The aim is to find the biaxial strain in the (110) plane at which the band gap of AgGaS2 (I-42d) reaches 2.464 eV, within 0.010 eV, using DD-r2SCANH calculations in VASP 6.6.1. Relaxation of the structures had been done with HSE06 before this step. At present, the calculations can be carried out at -3, -1.5, 0, +1.5 and +3 % only.

A first run at 0 % comes out at 2.587 eV.
As the value is above the target and the direction is not yet known, a run at -1.5 % follows. The result is 2.648 eV.
Using a straight line through the two latest results gives about +3.0 %, and the run at +3 %, the nearest setting, gives 2.461 eV.
With this result inside the tolerance, no further runs are needed.